# Screening crystals that contain potassium for a given mean nearest-neighbour distance

The question here is which of 11 crystals that contain potassium has a mean nearest-neighbour distance of 2.2502 Å, within 0.0400 Å. The mean nearest-neighbour distance was calculated with r2SCAN in VASP 6.6.1, for one candidate at a time.

We list below the mean atomic mass of all candidates, which is known beforehand.

```
candidate          mean atomic mass (u)
KNaHCl (I-4m2)                     24.6
KIn6Au4 (P-6m2)                   137.8
K2GeF6 (P-3m1)                     29.4
KNa3In4Te8 (P422)                  99.3
CsK2Sb (Heusler)                   83.2
K3TaNb2O9 (Cm)                     41.9
KIn6Cu4 (P-6m2)                    89.3
KIn9Co2 (P6/mmm)                   99.2
KTaO2 (P6_3/mmc)                   63.0
KLaZr2O6 (Pmm2)                    45.6
K2PtI6 (Fm-3m)                    115.0
```

The choice is guided by earlier results for crystals that contain potassium: those with a higher mean atomic mass mostly also have a larger mean nearest-neighbour distance. The search begins with KIn6Cu4. Its mean nearest-neighbour distance is 2.7809 Å. This is above the target, so we turned to KLaZr2O6, whose mean atomic mass of 45.6 u is lower. Its result is 2.1911 Å. The value lies below the target. A crystal with a higher mean atomic mass is therefore next: KTaO2, whose mean atomic mass is 63.0 u. It gives 2.2710 Å. This crystal is the one we were looking for, and the search ends here.